Tuning the mean nearest-neighbour distance of Hf2GeSnO6 (single layer) by adjusting the biaxial strain in its plane

Which biaxial strain in its plane gives Hf2GeSnO6 (single layer) a mean nearest-neighbour distance of 2.0427 Å, within 0.0006 Å? To find out, we ran r2SCAN calculations in VASP at several settings. We were able to run the calculations at 0, +0.5, +1 and +1.5 %, and at no other settings.

The first run, at +1.5 %, gives 2.0551 Å.

Because stretching a crystal usually moves its atoms apart, a result that is too high tells us which side of the range to try next. We therefore choose +0.5 % and obtain 2.0470 Å.

Drawing a straight line through the two most recent points gives roughly -0.03 % for the target. The closest setting we can use is 0 %, and it yields 2.0427 Å.

Since this matches the target of 2.0427 Å within the tolerance, no further runs are needed.